Calculations at the PBEsol level in Quantum ESPRESSO 7.5 were used to locate the pressure at which HfSiC2 (P6_3mc) attains a minimum direct gap of 1.016 eV, to within 0.005 eV. Runs can be carried out only at 0, 2.5, 5, 7.5 and 10 GPa, with no intermediate settings.

A first calculation at 0 GPa gives a value of 1.040 eV.

With the first run placed at one end of the range of settings and its result too high, all remaining candidates lie on a single side. Among them, 2.5 GPa comes next, and it gives 1.013 eV.

This agrees with the target of 1.016 eV within the tolerance, and the search therefore ends here.